### Search over strain along [010] under uniaxial stress for a target uniaxial stress in Ag3Au3Sn2 (Pmm2)

Calculations with PBEsol in GPAW 26.7.0 are used to find the strain along [010] under uniaxial stress at which the uniaxial stress of Ag3Au3Sn2 (Pmm2) equals -1.33 GPa to within 0.10 GPa. No settings other than -1.6, -0.8, +0.8 and +1.6 % can be run.

Starting at +1.6 %, the result is 1.52 GPa. The result so far is too high, and more stretching needs more tensile stress. On that basis the search continues with -0.8 %, which returns -0.73 GPa. A straight line through the two latest points meets the target near -1.44 %, so -1.6 % is chosen. Result: -1.34 GPa. This is within tolerance of the target, and the search ends.